# Biaxial strain in the (001) plane as a means of setting the density of ScAlGaN3 (I4mm)

Using CP2K and LDA, a series of runs was performed on ScAlGaN3 (I4mm) to locate the biaxial strain in the (001) plane at which its density equals 5.393 g/cm³ within 0.009 g/cm³. Calculations are available only at -3, -2, -1 and 0 %.

The first run, at 0 %, gives 5.333 g/cm³. The result up to this point is too low. Given that stretching a crystal usually lowers its density, the setting −2 % is taken next, and it gives 5.453 g/cm³. According to a straight line through the last two values, the target should be met at roughly −1.0 %. The run at −1 %, the nearest setting available, gives 5.394 g/cm³. This value meets the target within the tolerance, and the search is therefore complete.